At which biaxial strain in the (0001) plane does the mean nearest-neighbour distance of LaCl3 (P6_3/m) reach 2.87 Å, within 0.01 Å? This section answers the question with PBEsol calculations in VASP. Calculations are available at -2.4, -1.6, -0.8 and 0 % and at no other settings.

At 0 %, the first run gives a value of 2.92 Å. We know that stretching a crystal usually moves its atoms apart. With the current value too high, this points to −0.8 % as the next setting, which gives 2.91 Å. Since the last step fell short of the target, we go on to −1.6 %. The result is 2.89 Å. A straight line through the last two runs reaches the target at about −2.40 %. The nearest available setting is −2.4 %, which gives 2.87 Å. Since this is close enough to 2.87 Å, the search is complete.

For reference, the following table collects every run from this section in the order they were made.

```
strain (%)  mean nearest-neighbour distance (Å)
0                                          2.92
−0.8                                       2.91
−1.6                                       2.89
−2.4                                       2.87
```